The question here is the pressure at which the density of MgSe (rock salt) comes to 4.411 g/cm³, within 0.020 g/cm³. It is answered by calculations with MACE-MPA-0+D3(BJ) in MACE. Calculations can be done at 0, 1.5, 3, 4.5 and 6 GPa and at no other setting.

The search begins at 0 GPa, with a result of 4.312 g/cm³. It is known that pressure raises the density. With the current value too low, the search continues at 3 GPa, which yields 4.486 g/cm³. A linear estimate from the last two runs puts the target at about 1.7 GPa. The nearest available setting, 1.5 GPa, gives 4.402 g/cm³. The result lies close enough to 4.411 g/cm³, so the search stops after three runs.